At which pressure does the density of LuZrAu3Pt (Cm) come to 15.924 g/cm³, within 0.080 g/cm³? This is determined here by calculations with PBE, carried out in the unnamed plane-wave code. Runs can be performed at 0, 4, 8 and 16 GPa, and at no settings in between.

We start at 0 GPa, where the calculation yields 15.095 g/cm³.

At this point the result is too low. It is known that pressure raises the density. This points the search toward 8 GPa, where the value is 15.919 g/cm³. That value is close enough to the target of 15.924 g/cm³, and no further runs are needed.